Among 13 crystals that contain zinc, the task is to find a crystal whose density of states near the Fermi level is 0.21 states/eV per atom to within 0.03 states/eV per atom. The density of states near the Fermi level is calculated with rSCAN, in GPAW, candidate by candidate. Earlier calculations give the following volume per atom for each candidate.

```json
[
  {"candidate": "VZn3", "structure": "Cu3Au type", "volume per atom (Å³)": 13.5},
  {"candidate": "Zn2Pt", "structure": "antifluorite", "volume per atom (Å³)": 17.1},
  {"candidate": "LaZn", "structure": "CsCl type", "volume per atom (Å³)": 26.4},
  {"candidate": "ZnTe", "structure": "rock salt", "volume per atom (Å³)": 23.4},
  {"candidate": "YZn", "structure": "CsCl type", "volume per atom (Å³)": 22.6},
  {"candidate": "YZn5", "structure": "P6/mmm", "volume per atom (Å³)": 16.4},
  {"candidate": "ZnO", "structure": "CsCl type", "volume per atom (Å³)": 9.2},
  {"candidate": "ZnAu", "structure": "CsCl type", "volume per atom (Å³)": 15.7},
  {"candidate": "ZnCu", "structure": "CsCl type", "volume per atom (Å³)": 12.5},
  {"candidate": "ScZnGe", "structure": "P-62m", "volume per atom (Å³)": 17.3},
  {"candidate": "ZnAlAu", "structure": "half-Heusler", "volume per atom (Å³)": 18.2},
  {"candidate": "LaZn5", "structure": "P6/mmm", "volume per atom (Å³)": 17.7},
  {"candidate": "ZnAlPt", "structure": "half-Heusler", "volume per atom (Å³)": 17.1}
]
```

Earlier results for crystals that contain zinc show that those with a larger volume per atom mostly have a higher density of states near the Fermi level, which guides the choice.

Starting with ZnO, the calculated density of states near the Fermi level is 0.04 states/eV per atom.

That is too low. The next candidate has a larger volume per atom: ZnCu (12.5 Å³), which gives 0.24 states/eV per atom.

This crystal is the one sought, and the search ends.